Among 9 crystals of space group P3m1 that contain carbon, one with a longitudinal speed of sound of 5.4 km/s, within 0.1 km/s, is sought. Candidates are calculated one at a time with PET-MAD-S 1.6 in UPET. Each candidate's mean atomic mass, known beforehand, is given below.

```
candidate	mean atomic mass (u)
ZrMoCN	53.3
In2CS	68.4
NbMo3C2N2	54.1
TaWC	125.6
Nb4CS3	60.0
NbVCO	43.0
VWCN	65.2
GePbC2	76.0
TaSi2C3	45.5
```

The choice is guided by earlier results for crystals of space group P3m1 that contain carbon, in which the longitudinal speed of sound is mostly lower where the mean atomic mass is higher.

First, Nb4CS3 is calculated, giving 6.7 km/s.

Too high. Moving to a higher mean atomic mass, the next candidate is GePbC2 (76.0 u), which gives 5.4 km/s.

This crystal matches the target, and the search ends here.